At which biaxial strain in the (10-10) plane does the density of KIn9Co2 (P6/mmm) come to 6.50 g/cm³, within 0.02 g/cm³? Calculations with MACE-MPA-0, carried out in MACE 0.3.16, are used to answer this. Runs are possible at -3, -1.5, 0, +1.5 and +3 %, and at no intermediate or other setting.

The search begins at 0 %, where the result is 6.70 g/cm³. It is known that stretching a crystal usually lowers its density. As the value so far is too high, the next setting lies on the side this indicates, and the run at +1.5 % gives 6.59 g/cm³. A linear estimate from the last two results places the target at about +2.7 %. The closest setting available, +3 %, gives 6.49 g/cm³. The target is thus met within the tolerance, and the search concludes after three runs.